For Sc2AlGaN4 (R3m), we look for the pressure that gives a mean nearest-neighbour distance of 2.149 Å, to within 0.001 Å. Each run is a PBE calculation in VASP 6.6.1. Only the settings 0, 3, 6 and 9 GPa are open to calculation, and no values in between can be tried.

Our first calculation is made at 0 GPa. It gives 2.160 Å. So far the value is too high. Physics gives a clear hint here: pressure usually brings the atoms closer together. Following that hint, we move to 6 GPa and obtain 2.140 Å. The last two points, joined by a straight line, reach the target at about 3.3 GPa. At 3 GPa, the nearest setting, the result is 2.150 Å. This is within the tolerance, and the search ends here after three runs.